### Which pressure gives the wanted volume per atom for GeO2 (rutile)

I look for the pressure that gives GeO2 (rutile) a volume per atom of 8.969 Å³, within 0.020 Å³. Method: LDA, run in Quantum ESPRESSO. I have no settings other than 0, 4, 8, 12 and 16 GPa to work with.

Starting point 16 GPa. Result: 8.624 Å³. The value so far is too low. Since pressure lowers the volume per atom, I moved to 12 GPa, which gave 8.733 Å³. From a straight line through the last two runs: about 3.3 GPa. Next run at 4 GPa, the closest I can use. Result: 8.979 Å³. This result is within the tolerance, so no further runs are needed.